Our target is a transverse strain of 0.13 % for W2Mo2Te5S3 (Pm), within 0.03 %. We vary the strain along [100] under uniaxial stress and calculate each setting with PBE+D3(BJ) in GPAW. At present the workflow accepts just the settings -1.5, -0.75, +0.75 and +1.5 %.

Our first run uses +0.75 % and returns −0.14 %. The current value is too low, and a crystal that is stretched in one direction usually shrinks across it. The next run therefore uses −1.5 % and returns 0.30 %. The last two runs define a straight line that meets the target at roughly −0.63 %. We take −0.75 %, the nearest available setting, and obtain 0.15 %. The result matches 0.13 % within the tolerance, and the search stops after three runs.